We search for the strain along [010] under uniaxial stress at which the minimum direct gap of Li8SiGeO8 (Amm2) reaches 6.304 eV within 0.007 eV, computing each run with HSE06 in VASP. We first relax all structures with PBE and then run the calculations on them. The setup permits runs at -0.5, 0, +0.5 and +1 %. No intermediate or further settings enter the calculation.

We begin with a run at 0 %. It gives 6.324 eV. We are above the target and do not yet know the direction, so we probe −0.5 %. The result is 6.353 eV.

A straight line through the last two runs reaches the target at about +0.34 %. The nearest available setting is +0.5 %, and it gives 6.290 eV. Neither 0 % nor +0.5 % gives a result within the tolerance, although the target of 6.304 eV lies between them and no setting exists in between. The closer of the two is +0.5 % with 6.290 eV. Drawing a straight line between both results, we estimate +0.29 %.